### Cu2GePbS4 (I-4): finding the biaxial strain in the (001) plane that gives a wanted mean nearest-neighbour distance

At what biaxial strain in the (001) plane does the mean nearest-neighbour distance of Cu2GePbS4 (I-4) reach 2.3361 Å, within 0.0009 Å? Calculations with PBEsol in the unnamed plane-wave code were used to find out. Bear in mind that we can only look at -2.4, -1.2, 0, +1.2 and +2.4 %, since those are the settings for which runs can be done here.

The first run, at 0 %, gives 2.3471 Å.

The value so far is too high. Since stretching a crystal usually moves its atoms apart, the next setting to try is -2.4 %, which gives 2.3361 Å. The run at -2.4 % gives 2.3361 Å, which lies within tolerance of the target, so the search stops after two runs.